The task is to pick out, from 11 films with (100) faces, a crystal whose density of states near the Fermi level is 1.06 states/eV per atom within 0.04 states/eV per atom. Each candidate is calculated in turn with PBE, using Quantum ESPRESSO. The table below lists the mean nearest-neighbour distance for each candidate, taken from earlier calculations.

| candidate | crystal structure | film | mean nearest-neighbour distance (Å) |
|---|---|---|---|
| TiPtSi2(100) | Pmn2_1 | 7.1 Å | 2.4267 |
| TiSi2(100) | Fddd | 6.0 Å | 2.4917 |
| Nb2CN(100) | C2/m | 20.0 Å | 2.1698 |
| GaNi2Bi(100) | Pmn2_1 | 8.1 Å | 2.4886 |
| CoAuGe2(100) | Pmn2_1 | 7.3 Å | 2.3844 |
| CaNi2As2(100) | I4/mmm | 4.1 Å | 2.3983 |
| InNi2Bi(100) | Pmn2_1 | 6.1 Å | 2.5810 |
| Rh4Ru3(100) | C2/m | 13.4 Å | 2.6272 |
| TiMo(100) | Cmmm | 7.9 Å | 2.6011 |
| YNi2Ge2(100) | I4/mmm | 8.1 Å | 2.4567 |
| Ti4O5(100) | I4/m | 6.6 Å | 1.9823 |

Earlier results for films with (100) faces show that those with a larger mean nearest-neighbour distance mostly have a higher density of states near the Fermi level, so I used that to guide the choice.

I started with TiPtSi2(100), which gave 0.62 states/eV per atom.

The result lies below the target. The next candidate was TiMo(100), with a larger mean nearest-neighbour distance of 2.6011 Å, and it gave 1.29 states/eV per atom.

A straight line through the last two results puts the target at a mean nearest-neighbour distance of about 2.5412 Å. Of the candidates left, InNi2Bi(100) comes nearest, at 2.5810 Å, and it gave 0.77 states/eV per atom.

To answer your question: we did not find a match. The rule guiding the search, together with what we have computed, puts the mean nearest-neighbour distance of the wanted crystal somewhere from 2.5810 Å to 2.6011 Å. None of the candidates we have not yet tried lies in that window. The nearest result was that of TiMo(100), with 1.29 states/eV per atom.